Which biaxial strain in the (001) plane gives Y2Re4SiGeC2 (Amm2) a density of 11.44 g/cm³, within 0.02 g/cm³? We address this with r2SCAN calculations in VASP. Calculations are available only at -3.6, -2.4, -1.2 and 0 %.

The first run, at 0 %, gives 11.00 g/cm³. The result to date is too low. The next step follows from the fact that stretching a crystal usually lowers its density. Setting −1.2 % gives 11.15 g/cm³. A linear estimate places the target near −3.5 %. The closest available setting is −3.6 %. The run gives 11.43 g/cm³. The target is met at −3.6 %, with 11.43 g/cm³. The search used three runs in total.